Finding the biaxial strain in the (001) plane at which BaCaLuAsO6 (P4_2/mmc) reaches a given mean nearest-neighbour distance

I looked for the biaxial strain in the (001) plane at which the mean nearest-neighbour distance of BaCaLuAsO6 (P4_2/mmc) comes to 2.0982 Å, within 0.0010 Å, using PET-OMat-S in UPET 0.3.1. Settings other than -1, 0, +1 and +2 % cannot be run.

Starting at 0 % gives 2.0929 Å. The value so far is too low. Since stretching a crystal usually moves its atoms apart, the next run was +2 %, which gave 2.1039 Å.

A linear estimate through the last two runs gives about +1.0 %. +1 % is the nearest setting there, with 2.0988 Å. This meets the target of 2.0982 Å within the tolerance, and the search stops after three runs.